### Pressure as a control on the density of Si9Ge (Cm)

Using Tersoff in LAMMPS 22 Jul 2025, we searched for the pressure giving a density of 2.71 g/cm³ for Si9Ge (Cm), to within 0.01 g/cm³. Runs were possible only at 0, 1.5, 3 and 6 GPa.

We started at 0 GPa, which gave 2.67 g/cm³. So far the value had been too low. As pressure raises the density, the search continued at 3 GPa, where the result was 2.75 g/cm³. A straight line through the last two runs reached the target at about 1.5 GPa. The nearest available setting was 1.5 GPa, which gave 2.71 g/cm³. It was within the tolerance, so the search stopped there.